Tuning the lattice parameter a of ZrTi3Si2Ge2 (Pm) through the pressure

The aim of this part of the work was to locate the pressure for which the lattice parameter a of ZrTi3Si2Ge2 (Pm) equals 5.1391 Å within a tolerance of 0.0090 Å. The calculations were carried out with PBE in VASP. Since runs are possible only at 0, 4, 8, 12 and 16 GPa, the answer is restricted to these values.

The first calculation, at 0 GPa, gives 5.1645 Å. It is known that pressure usually shortens the lattice parameters. As the current result was too high, this pointed to 8 GPa as the next setting, and the run there gave 5.0788 Å. A straight line through the last two results reaches the target at about 2.4 GPa. The nearest available setting is 4 GPa, which gives 5.1191 Å. The search ended without a suitable setting. The results for the neighbouring settings 0 GPa and 4 GPa bracket the target of 5.1391 Å, but neither lies within the tolerance. The closer of the two is 4 GPa, at 5.1191 Å, and linear interpolation between them places the target at about 2.2 GPa.